Which of 16 crystals that contain manganese has a density of states near the Fermi level of 0.48 states/eV per atom, within 0.02 states/eV per atom? The density of states near the Fermi level is calculated for one candidate at a time, with RPBE in VASP. The geometries come from an earlier relaxation with PBEsol.

The mean atomic mass is already available for each candidate. It is shown in the table.

\begin{tabular}{lr}
\hline
candidate & mean atomic mass (u) \\
\hline
MnRh2Sn (Heusler) & 94.9 \\
MnSe (rock salt) & 67.0 \\
TiMnRh2 (Heusler) & 77.2 \\
MnFe2Co (P4mm) & 56.4 \\
MnCu3 (Pmmm) & 61.4 \\
VMnP2 (Pmn2\_1) & 42.0 \\
Mn2NiCuSb2 (R3m) & 79.3 \\
MnCo4Ni3 (P-4m2) & 58.3 \\
Mn3Ni2AgP3 (Amm2) & 53.7 \\
Mn3Zn2Au (Cmmm) & 82.1 \\
Mn2NiAgSb2 (R3m) & 86.7 \\
Mn2NiPdSb2 (R3m) & 86.4 \\
LuMnRh2 (Heusler) & 108.9 \\
MnRh2Ge (Heusler) & 83.3 \\
MnP (Pnma) & 43.0 \\
Mn2NiAuSb2 (R3m) & 101.5 \\
\hline
\end{tabular}

The search was guided by earlier results for crystals that contain manganese. In these, the density of states near the Fermi level is mostly lower where the mean atomic mass is higher.

MnCo4Ni3 is calculated first. Its density of states near the Fermi level comes out as 1.08 states/eV per atom.

This is too high. A crystal with a higher mean atomic mass is next. This is LuMnRh2, with a mean atomic mass of 108.9 u. It gives 0.45 states/eV per atom.

From the last two results, a linear estimate gives a mean atomic mass of about 106.5 u. The next candidate is Mn2NiAuSb2, with 101.5 u. It gives 0.26 states/eV per atom.

The result for Mn2NiAuSb2 goes against the rule of thumb. It lies further from the target. Factors other than the mean atomic mass matter as well. The search goes on. Being too low, the value points to a lower mean atomic mass. Accordingly, Mn3Zn2Au (82.1 u) is calculated next, giving 0.80 states/eV per atom.

The last two results define a straight line. It reaches the target near a mean atomic mass of 93.6 u. MnRh2Sn, with 94.9 u, is closest. It yields 0.47 states/eV per atom.

This is the crystal that was looked for. No further crystals were checked.